The task is to find the biaxial strain in the (001) plane at which AlGa2BN4 (Pm) has a band gap of 3.64 eV, to within 0.04 eV. The calculations use G0W0@PBE in VASP 6.6.1. Before these calculations, the structures had been relaxed with another method, PBEsol. The runs were limited to -3, -2, -1 and 0 %, and any answer has to be chosen from among these settings.

At −3 %, the starting point, the result is 3.36 eV. Run one used an extreme setting and fell short of the target. With only one direction left to try, −1 % came next and gave 3.72 eV. The results at −3 % and −1 % bracket the target. A run at −2 %, in between, gives 3.54 eV. No available setting meets the target. Of the neighbouring settings −2 % and −1 %, whose results bracket 3.64 eV, neither is close enough, and −1 % comes nearest with 3.72 eV. Linear interpolation between them puts the target at about −1.4 %.

The following table gathers the runs from the text above, kept in the order in which they were done.

| strain (%) | band gap (eV) |
|---|---|
| −3 | 3.36 |
| −1 | 3.72 |
| −2 | 3.54 |